The question is at which biaxial strain in the (001) plane the mean nearest-neighbour distance of Al3GaIn2N6 (Cm) comes to 1.929 Å to within 0.001 Å. It is answered by calculations with PBEsol in VASP 6.6.1. The available settings are limited to -1.5, -0.75, 0, +0.75 and +1.5 %, and each run uses one of these.

The first run is made at 0 % and gives 1.939 Å. The current result is too high. It is known that stretching a crystal usually moves its atoms apart, so the search moves to −0.75 %, where the value is 1.934 Å.

The last two runs, joined by a straight line, place the target at about −1.50 %. At −1.5 %, the nearest setting available, the result is 1.929 Å. With this result inside the tolerance, the search is concluded.